This example searches 9 crystals of space group P-4m2 that contain silicon for a formation energy of −0.4341 eV/atom, within 0.1000 eV/atom. Using VASP 6.6.1 with PBEsol, we calculate the candidates one by one. The following table shows the mean nearest-neighbour distance of the candidates, as found in earlier calculations.

```
candidate      mean nearest-neighbour distance (Å)
Li4Ti2SiGeO10                               1.7764
Hf4Ti2SiGeO16                               1.8018
Hf2CuAuSi4                                  2.6081
VCr5Si2                                     2.3020
Ce4MnFe3Si4                                 2.5026
Zr2HfSiO8                                   1.9824
HfSiO4                                      1.8786
Hf4SiGeSn2O16                               1.8617
Zr3SiO8                                     1.9876
```

For crystals of space group P-4m2 that contain silicon, a larger mean nearest-neighbour distance has mostly gone together with a higher formation energy in earlier results. We use this to decide which candidate to try. The search starts with Hf4SiGeSn2O16, which gives −2.7164 eV/atom. As the value falls short of the target, a crystal with a larger mean nearest-neighbour distance is chosen next. This is Ce4MnFe3Si4, at 2.5026 Å, and the result is −0.6084 eV/atom. A linear estimate from the two most recent results suggests a mean nearest-neighbour distance of roughly 2.5556 Å. The closest candidate left is Hf2CuAuSi4, at 2.6081 Å, which yields −0.5131 eV/atom. With this result the search ends: this crystal is the one that was looked for.